**Finding the pressure that gives SnS2 (P6_3mc) a chosen change in volume per atom**

For SnS2 (P6_3mc), we search for the pressure that brings the change in volume per atom to -7.26 % within 0.40 %. Each run is a MACE-MPA-0+D3(BJ) calculation in MACE. The choice is limited to 2, 4, 6 and 8 GPa. Runs at other settings are not possible.

At 8 GPa, the first calculation gives -11.92 %.

Since the first run, at the very edge of the range, fell short of the target, the search could only move one way. The run at 4 GPa followed and returned -7.24 %.

That is close enough to the target of -7.26 %, and the search stops after two runs.